Question: which thickness of a film with (11-20) faces brings the mean nearest-neighbour distance of Si2GeC (P3m1) to 1.982 Å, within 0.002 Å? Method: r2SCAN in the unnamed code. Calculations can be run at 3.4, 5.1, 6.8 and 8.5 Å and at no other settings.

At 5.1 Å, the first result is 1.978 Å.

This is too low. One run does not show which way to go, so a second run is made at 6.8 Å. It gives 1.983 Å. This lies close enough to the target of 1.982 Å. The search stops after two runs.